At which strain along [100] under uniaxial stress does the volume per atom of Si4GeSnN8 (Pm) come to 11.568 Å³, within 0.006 Å³? Calculations with PET-MAD-S 1.6+D3(BJ) in UPET are used to answer this. Calculations are available only at the following settings: -1, -0.5, 0, +0.5 and +1 %.

Starting at -0.5 %, the result is 11.475 Å³. It is known that stretching a crystal usually gives it more volume. With the current value too low, the next run therefore uses +0.5 % and returns 11.537 Å³. On a straight line through the two latest runs, the target falls at about +1.00 %. At +1 %, the nearest setting, the value is 11.568 Å³. As this falls within the tolerance, the search is complete.